## Finding the volume per atom at which GaGe (zinc blende) reaches a chosen pressure

This part asks at which volume per atom the pressure of GaGe (zinc blende) comes to -2.3 GPa, with a tolerance of 0.5 GPa. To answer this, calculations were run with LDA in VASP 6.6.1. It should be kept in mind that runs are possible only at 21.041, 23.362, 24.82, 25.308 and 25.795 Å³.

At 21.041 Å³, the first calculation gives 4.7 GPa.

At this stage the value is too high. Since a smaller volume means a higher pressure, the search moved to 24.82 Å³, and the calculation there gave -4.8 GPa.

A straight line through the last two runs reaches the target at about 23.83 Å³. The nearest setting available is 23.362 Å³, which gives -2.1 GPa.

This is within the tolerance of the target, so the search ends here.